This search concerns NaAlSi2O6 (C2/c) and its in-plane stress. The target is 3.7 GPa, with a tolerance of 0.4 GPa. The setting to vary is the biaxial strain in the (001) plane, and the runs use PET-OMat-S+D3(BJ) in UPET. Calculations are available only at -1.5, -0.75, +0.75 and +1.5 %.

A first calculation at -1.5 % yields -4.2 GPa.
The current value is too low. From physics, more stretching needs more tensile stress. The search therefore moves to -0.75 %. This run gives -2.0 GPa.
A straight line through the last two runs reaches the target at about +1.19 %. The nearest available setting is +1.5 %. It gives 3.8 GPa.
That meets the target of 3.7 GPa. No further runs are needed.